Which of 13 crystals of space group P3m1 that contain oxygen has a band gap of 5.026 eV, within 0.200 eV? We calculate the band gap with r2SCAN in VASP, one candidate at a time. All structures here are relaxed beforehand with PBEsol.

Below we list the mean atomic mass of the candidates, known beforehand.

```
candidate  mean atomic mass (u)
SiGe2SnO8                    35
Zn3SnO4                      47
FeCoO2                       37
AgSbSO                       69
NaYSO                        40
ZnCdO2                       52
AlWCO                        60
HfSi3O8                      33
InAgSO                       68
ScBiO3                       60
GaAuSO                       79
ZrHfTiO6                     46
YTlAgAuO4                    83
```

Earlier results on crystals of space group P3m1 that contain oxygen point to a trend: where the mean atomic mass is higher, the band gap is mostly smaller. This trend guides the choice.

First we calculate SiGe2SnO8, which gives a band gap of 3.470 eV.

Too low. A lower mean atomic mass should help, so we try HfSi3O8 (33 u) and get 5.036 eV.

HfSi3O8 meets the target with 5.036 eV, after two runs.